**The biaxial strain in the (0001) plane at which Ge3N4 (P31c) attains a prescribed volume per atom**

We search for the biaxial strain in the (0001) plane that gives Ge3N4 (P31c) a volume per atom of 12.688 Å³ within 0.010 Å³. The volume per atom is calculated with PET-OMat-S in UPET 0.3.1. Only the settings -0.5, 0, +0.5 and +1 % are available for calculation.

The search starts at +0.5 %, which gives 12.861 Å³. The search has so far given a value that is too high. We used the fact that stretching a crystal usually gives it more volume to choose the next setting. That setting is -0.5 %. The result is 12.682 Å³. The deviation from 12.688 Å³ is within the tolerance. In total, the search took two runs.